Setting the strain normal to the plane of HfAl2 (P6_3/mmc) by variation of biaxial strain in the (0001) plane

A search was made for the biaxial strain in the (0001) plane that brought the strain normal to the plane of HfAl2 (P6_3/mmc) to 0.41 %, within 0.08 %, using calculations with PET-MAD-S 1.6 in UPET. No settings other than -1.6, -0.8, +0.8 and +1.6 % could be used for the runs.

A first calculation was carried out at -1.6 % and gave 0.82 %. The current value was too high, and because a crystal that is stretched in a plane usually gets thinner across it, the search turned to the side this implied. At -0.8 % the result was 0.41 %. The value was within the tolerance, so the search concluded after two runs.